In this exercise, the biaxial strain in the (0001) plane is varied until the minimum direct gap of GaAlN2 (R-3m) equals 4.66 eV within 0.04 eV. The values are calculated with PBE0@PBE using GPAW. The crystal structures used here had previously been relaxed with PBEsol. Only the settings -2, -1, 0, +1 and +2 % may be used for runs. Intermediate values are not accessible.

A first calculation at +2 % gives a value of 4.45 eV. The first run was placed at one end of the range of settings, and its result came out too low. Only settings on one side are left to try, so the search moves to +1 %, which gives 4.68 eV. This agrees with the target within the tolerance, and the search concludes. By interpolation between the runs, a value of precisely 4.66 eV would be expected at about +1.09 %.